### Which pressure gives MgSiAs2 (I-42d) the volume per atom we want

I ran r2SCAN in the unnamed plane-wave code to find the pressure at which MgSiAs2 (I-42d) reaches a volume per atom of 22.718 Å³. The tolerance was 0.030 Å³. At the moment the only settings I can compute are 0, 0.5, 1 and 2 GPa.

At 0 GPa, the first result is 23.390 Å³. Right now the value is too high. Since pressure lowers the volume per atom, I moved to 0.5 GPa. The value there is 23.214 Å³. A straight line through the last two runs reaches the target at about 1.91 GPa. The nearest available setting is 2 GPa, which gives 22.721 Å³. That is close enough to the target of 22.718 Å³, and I stopped there.